To find out which share of P replaced by As brought the volume per atom of AlP (wurtzite) to 20.922 Å³ (within 0.100 Å³), I did a series of calculations in the unnamed plane-wave code with PBE. The set of settings open to calculation was 0, 16.7, 66.7, 83.3 and 100 %, and nothing else.

The starting point was 100 %, and the run there gave 23.492 Å³.

The result from the first run, made at an end setting, was too high. Because no setting existed past that end, the search could only continue in one direction, and 66.7 % gave 22.572 Å³.

The last two runs, joined by a straight line, pointed to about 7 %. The closest setting I could use was 0 %, and it gave 20.884 Å³.

That was within the tolerance of the target, so the search stopped there.